Pressure required for a target lattice parameter b in Sc2Al2InN5 (Immm)

For Sc2Al2InN5 (Immm), the pressure giving a lattice parameter b of 4.4193 Å, within 0.0020 Å, was sought. The runs used PBEsol in VASP 6.6.1. Runs were available for 0, 1.5, 3, 4.5 and 6 GPa, and only for these.

At 1.5 GPa, the starting point, the result was 4.4100 Å.

The value so far was too low. Because pressure usually shortens the lattice parameters, the next run used 0 GPa, which gave 4.4207 Å.

This lay close enough to 4.4193 Å, and the search was ended after two runs.